## Searching crystals that contain oxygen for a chosen electronic permittivity

In this example we search 11 crystals that contain oxygen for one with an electronic permittivity of 2.3, within 0.2. Each candidate's electronic permittivity is calculated in turn with PBE in Quantum ESPRESSO 7.5. Before these calculations, the crystal structures were relaxed with a different method, PBEsol.

From earlier calculations we already know the band gap of each candidate:

| candidate | structure | band gap (eV) |
|---|---|---|
| SrTiO3 | cubic perovskite | 1.901 |
| SnSiO4 | F-43m | 2.997 |
| MgO | rock salt | 4.789 |
| Mg4TiSiO8 | F-43m | 4.698 |
| HfSnO4 | Cmmm | 2.408 |
| SrCaTi2O6 | I-42m | 2.267 |
| MgO | wurtzite | 3.514 |
| SiO2 | P6_222 | 5.642 |
| TaAgO3 | R-3c | 1.853 |
| HfO2 | P4_2/mnm | 4.060 |
| MgO | P4_2/mnm | 3.513 |

A helpful pattern from earlier results on crystals that contain oxygen is that a larger band gap usually comes with a lower electronic permittivity. We follow it when choosing. The search starts with SrCaTi2O6, for which we obtain 6.2. The result is above the target, so the next candidate should have a larger band gap. We choose SiO2, with 5.642 eV, and get 2.4. This is close enough, so this crystal is our answer after two runs.